Aim: among 10 crystals of space group Pm-3m that contain sulfur, find one with a longitudinal speed of sound of 3.91 km/s, within 0.10 km/s. Candidates are calculated one by one with PET-OMat-S in UPET 0.3.1.

The volume per atom of every candidate is known from earlier calculations and listed below.

| candidate | volume per atom (Å³) |
|---|---|
| Li8SeS3 | 16.050 |
| Sn4TeS3 | 27.201 |
| K8SeS3 | 35.726 |
| Na8SeS3 | 24.391 |
| Ba4Se3S | 36.482 |
| Sn4Te3S | 31.043 |
| Sc3MnS4 | 17.612 |
| La4SeS3 | 26.160 |
| Cd4Te3S | 27.026 |
| ZnIn3Se3S | 23.612 |

The choice is guided by earlier results for crystals of space group Pm-3m that contain sulfur: a larger volume per atom has mostly come with a lower longitudinal speed of sound.

First up is Li8SeS3, at 6.25 km/s.

The result is too high. Next comes Sn4Te3S, whose volume per atom is larger (31.043 Å³). It gives 3.28 km/s.

A straight line through the last two results puts the target at a volume per atom of about 27.863 Å³. Of those left, Sn4TeS3 comes nearest (27.201 Å³) and gives 3.93 km/s.

With this result the search has found its crystal, after three runs.